## Finding the strain along [100] under uniaxial stress that gives YSc5N6 (C2/m) a chosen mean nearest-neighbour distance

The question is: what strain along [100] under uniaxial stress brings the mean nearest-neighbour distance of YSc5N6 (C2/m) to 2.2466 Å, to within 0.0010 Å? The calculations use PET-OMat-S in UPET. For this question, the set of allowed settings is fixed: 0, +1, +2 and +3 %.

The first setting tried is 0 %, which gives 2.2370 Å. The next run uses +1 % and gives 2.2473 Å. This choice follows from two facts: the value so far is too low, and stretching a crystal usually moves its atoms apart. This lies within the tolerance around the target, and the search is complete after two runs. Interpolated between the runs, the setting that gives exactly 2.2466 Å is about +0.93 %.